Calculations with LDA in GPAW are made for one candidate after another, to find which of 10 point defects in crystals that contain sulfur has a maximum gap near the Fermi level of 1.0 eV within 0.1 eV.

The distance to the site's neighbours of every candidate is known from previous calculations and is tabulated as follows.

```
candidate  crystal structure                             defect  mean distance to neighbours (Å)
HfSeS                      –  Cl-doped, sheet, cell of 27 atoms                            2.632
CuBS2                  I-42d                             25% Zn                            2.271
ZrHfSeS3                   –                     8.33% P, sheet                            2.511
GaInS2                     –                      25% Ge, sheet                            2.485
Zn8SeS7                 P3m1         As-doped, cell of 48 atoms                            2.344
Zn4SeS3                 P3m1          P-doped, cell of 32 atoms                            2.269
W2Se3S                  P3m1         As-doped, cell of 24 atoms                            2.526
ZrSO                   P2_13         Cl-doped, cell of 24 atoms                            2.427
Sn2SeS3                 P3m1                            8.33% I                            2.990
Zn2SeS                  P3m1                            12.5% P                            2.270
```

Among point defects in crystals that contain sulfur, a larger distance to the site's neighbours has in earlier results mostly gone with a smaller maximum gap near the Fermi level. The search makes use of this.

The first candidate is Cl-doped ZrSO, whose maximum gap near the Fermi level comes out as 1.9 eV. As the value is above the target, Sn2SeS3 with 8.33% I is tried next, having a larger distance to the site's neighbours (2.990 Å). It yields 0.4 eV. The value lies below the target. The next candidate has a smaller distance to the site's neighbours: Cl-doped HfSeS, at 2.632 Å, which gives 0.7 eV. The result falls short of the target, so the search turns to a smaller distance to the site's neighbours. With ZrHfSeS3 with 8.33% P, whose distance to the site's neighbours is 2.511 Å, the value is 0.5 eV. The result for ZrHfSeS3 with 8.33% P does not follow the rule of thumb and lies further from the target. Factors other than the distance to the site's neighbours must matter, so the search is continued. Since the result is too low, GaInS2 with 25% Ge is chosen next for its smaller distance to the site's neighbours of 2.485 Å. The result is 1.0 eV. This lies within the tolerance of the target, and the crystal is the one looked for. The search ends after five runs.